## Progress report: searching crystals of two elements for a given maximum instantaneous d-shell moment

My aim is a crystal among 15 crystals of two elements with a maximum instantaneous d-shell moment of 0.7 μB, give or take 0.1 μB. I run PBEsol+DMFT calculations in w2dynamics 1.1.5 on the bands of Quantum ESPRESSO 7.5 for one candidate after another. All structures were relaxed beforehand with r2SCAN, and I kept them fixed for the calculations reported here. DMFT describes the paramagnet at 600 K.

Earlier calculations already provide the maximum lasting d-shell moment of each candidate. I list these values here.

```json
[
  {"candidate": "Rh2Ir", "structure": "Immm", "max. lasting moment of a d shell (μB)": 0.1},
  {"candidate": "Al2Ru", "structure": "Cmcm", "max. lasting moment of a d shell (μB)": 0.1},
  {"candidate": "VCu", "structure": "CsCl type", "max. lasting moment of a d shell (μB)": 1.2},
  {"candidate": "AuPd", "structure": "CsCl type", "max. lasting moment of a d shell (μB)": 0.0},
  {"candidate": "Nb4O5", "structure": "P4_2/nmc", "max. lasting moment of a d shell (μB)": 0.1},
  {"candidate": "VW3", "structure": "Fm-3m", "max. lasting moment of a d shell (μB)": 0.1},
  {"candidate": "MnIr", "structure": "P4/mmm", "max. lasting moment of a d shell (μB)": 3.0},
  {"candidate": "Ti3W5", "structure": "Im-3m", "max. lasting moment of a d shell (μB)": 0.1},
  {"candidate": "TiZn", "structure": "CsCl type", "max. lasting moment of a d shell (μB)": 0.2},
  {"candidate": "FeNi", "structure": "P4/mmm", "max. lasting moment of a d shell (μB)": 2.2},
  {"candidate": "Ni3Pb", "structure": "Cu3Au type", "max. lasting moment of a d shell (μB)": 0.1},
  {"candidate": "VAu", "structure": "P4/nmm", "max. lasting moment of a d shell (μB)": 0.7},
  {"candidate": "Co2C", "structure": "Pnnm", "max. lasting moment of a d shell (μB)": 0.2},
  {"candidate": "Nb3Cu4", "structure": "I4/mmm", "max. lasting moment of a d shell (μB)": 0.2},
  {"candidate": "Ni3C", "structure": "R-3c", "max. lasting moment of a d shell (μB)": 0.1}
]
```

I used a trend from earlier results for crystals of two elements. Those with a larger maximum lasting d-shell moment mostly also have a larger maximum instantaneous d-shell moment. I started with MnIr. Its maximum instantaneous d-shell moment comes out as 3.3 μB. The value is above the target. I therefore chose Rh2Ir, with its smaller maximum lasting d-shell moment of 0.1 μB, and got 1.3 μB. Since the result is too high, I moved to AuPd, whose maximum lasting d-shell moment is smaller at 0.0 μB. The result is 0.6 μB. With this result, I have found the crystal I was looking for, after three runs.